To find the thickness of a film with (110) faces at which TaC (zinc blende) has a mean nearest-neighbour distance of 2.0329 Å (within 0.0010 Å), I ran a series of PBEsol calculations with VASP 6.6.1. Only 5.1, 8.5, 11.9 and 15.3 Å are available as settings for the runs.

A first calculation at 5.1 Å comes out at 2.0296 Å.

The first run used the setting at the very end of the range, and its result was too low, so the search continued with the settings on the only side left, beginning with 11.9 Å. It gave 2.0445 Å.

With the target bracketed by 5.1 Å and 11.9 Å, a run at 8.5 Å between them comes out at 2.0328 Å.

The result is within the tolerance, which ends the search after three runs.